This brief looks for the biaxial strain in the (0001) plane at which Al2O3 (R-3c) has a minimum direct gap of 6.268 eV, to within 0.050 eV. The calculations use PBEsol and are run with VASP 6.6.1. For reference, the available settings are -2, -1, 0, +1 and +2 %, and no others.

The first run, at 0 %, gives 6.035 eV. That lies too low. To see how the value responds, a second run follows at +1 %, giving 5.730 eV. A linear estimate based on the two most recent runs points to about -0.8 %. Running at the nearest setting, -1 %, gives 6.245 eV. With this, the target of 6.268 eV is reached within the tolerance, and no further runs are needed.